**Setting the c-axis lattice thermal conductivity at 300 K of La2O3 (P-3m1) by strain along [0001] under uniaxial stress**

I ran PET-MAD-S 1.6 in UPET to find the strain along [0001] under uniaxial stress at which La2O3 (P-3m1) reaches a c-axis lattice thermal conductivity at 300 K of 3.9 W/(m K). The tolerance was 0.1 W/(m K). I can only run it at -3.6, -2.4, -1.2 and 0 %.

The first run, at 0 %, gives 2.8 W/(m K). Since the first run already used a setting at the end of the range, there was nowhere to go but back. Its value had been too low. I moved to -1.2 %. That run gives 3.2 W/(m K).

Drawing a straight line through the last two points puts the target near -3.3 %. The nearest setting I can use is -3.6 %. It gives 4.6 W/(m K). A straight line through the last two runs reaches the target at about -2.4 %. The nearest available setting is -2.4 %, which gives 3.9 W/(m K). This one is within the tolerance. The search is finished.